Using r2SCAN+D3(BJ)-ATM in the unnamed code, we calculated the band gap of one candidate at a time, looking among 12 films that contain aluminium for a value of 1.33 eV within 0.20 eV. Each candidate's mean nearest-neighbour distance had been calculated earlier. The values were as follows.

```
candidate,crystal structure,film,mean nearest-neighbour distance (Å)
Al6As5P(10-10),P31m,6.0 Å,2.4058
Al3InBAs5(11-20),R3m,7.9 Å,2.3355
TaAlO4(001),C2/m,6.1 Å,1.8592
TiAl2(100),Cmmm,5.9 Å,2.7437
AlCu8(110),I4/mmm,10.8 Å,2.5026
AlB2(10-11),P6/mmm,6.1 Å,1.8803
Al2O3(100),C2/m,17.4 Å,1.7807
AlGaInP3(11-20),P3m1,4.0 Å,2.3199
AlCuSe2(110),I-42d,6.0 Å,2.3495
ThLuAl6(11-20),P-6m2,15.7 Å,2.7927
ScAlN2(110),P4/mmm,10.7 Å,2.0758
LaAlO3(11-20),R-3c,10.7 Å,1.9680
```

Earlier data on films that contain aluminium showed a larger mean nearest-neighbour distance mostly paired with a smaller band gap. The next candidate was chosen with this in mind.

Starting with TaAlO4(001), we found a band gap of 4.88 eV.

The last value exceeded the target, so AlCu8(110), with its larger mean nearest-neighbour distance of 2.5026 Å, was calculated next, giving 0.00 eV.

Drawing a straight line through the last two results, we estimated that the target lay at a mean nearest-neighbour distance of about 2.3272 Å. The closest remaining candidate was AlGaInP3(11-20) (2.3199 Å), which gave 2.31 eV.

A straight line through the last two results put the target at a mean nearest-neighbour distance of about 2.3974 Å. Of the remaining candidates, Al6As5P(10-10) came nearest, at 2.4058 Å, and gave 1.41 eV.

This crystal fell within the tolerance, so the search was complete after four runs.